Which of 12 crystals that contain silver has a minimum optical phonon frequency of 56.34 cm⁻¹, within 3.00 cm⁻¹? To find out, I calculated the minimum optical phonon frequency for one candidate at a time. I used PET-OMat-S in UPET. Earlier calculations provide the bulk modulus of all candidates. These values are listed below.

```
candidate,structure,bulk modulus (GPa)
CuAgAs2Te2,Pmn2_1,47
NiCu2Ag,I-4m2,142
CoAgSn2,P-3m1,77
CoCu2Ag,P2/m,131
GaAgHg2Te4,I-42m,35
MgScAg2,Heusler,73
In3NiAg,P3m1,68
GaCoAgAu,P4mm,113
Al5Ag3,Amm2,79
GaFe2Cu2Ag3,Pmmm,107
TiAlAg6,Pmm2,97
Cd3CoAgAu3,P4mm,97
```

We use a trend to guide the search. For crystals that contain silver, earlier results link a higher bulk modulus to a higher minimum optical phonon frequency in most cases. The first crystal to be calculated is GaFe2Cu2Ag3. It gives 71.39 cm⁻¹. Since the value is too high, the search moves to a lower bulk modulus. The next candidate is TiAlAg6, with 97 GPa. It gives 58.03 cm⁻¹. This crystal meets the target. No further candidates need to be checked.